The question is which of 13 crystals that contain germanium reaches an effective hole mass of 0.51 mₑ, within 0.10 mₑ. Each candidate is calculated in turn, with LDA in VASP. The crystal structures were relaxed beforehand with PBEsol, a different method.

The minimum direct gap of every candidate is known from earlier calculations:

| candidate | structure | minimum direct gap (eV) |
|---|---|---|
| SiGe2 | P3m1 | 0.41 |
| Si3Ge2SnN8 | C2/m | 1.23 |
| Hf3Ge3N8 | R3 | 1.37 |
| SiGeAs2O | Cc | 0.92 |
| Ti2NiPtGe2 | R3m | 1.20 |
| Si2GeSnO8 | Imm2 | 2.56 |
| Si2Ge3SnN8 | Pm | 2.28 |
| Na2GeO3 | Cmc2_1 | 3.23 |
| Y2GeS4 | I-4m2 | 1.33 |
| Si3GeO8 | C2 | 4.48 |
| Ge2SnTe2Se | P3m1 | 0.34 |
| SiGe2CN4O2 | P1 | 3.86 |
| MgZnGeO3 | P3m1 | 1.12 |

Among crystals that contain germanium, a larger minimum direct gap mostly goes with a larger effective hole mass, according to earlier results. We use this to choose the next candidate. First candidate: Si3Ge2SnN8. Its effective hole mass comes out at 0.64 mₑ. The last result is too high, so the search moves to a smaller minimum direct gap. MgZnGeO3 (1.12 eV) gives 2.97 mₑ. The result of MgZnGeO3 contradicts the rule of thumb. It lies further from the target. The minimum direct gap is not the only factor. The search goes on. As the value is above the target, Ge2SnTe2Se is chosen next for its smaller minimum direct gap of 0.34 eV, and it gives 0.11 mₑ. A straight line through the last two results puts the target at a minimum direct gap of about 0.45 eV. Of the candidates left, SiGe2 comes nearest with 0.41 eV, and it gives 0.08 mₑ. This step went away from the target, although the rule of thumb said otherwise. So the minimum direct gap does not explain everything. SiGe2 is set aside, and the search continues. To raise the result, the next candidate needed a larger minimum direct gap. SiGeAs2O, with 0.92 eV, gave 0.50 mₑ. This crystal is the one sought. The search ends.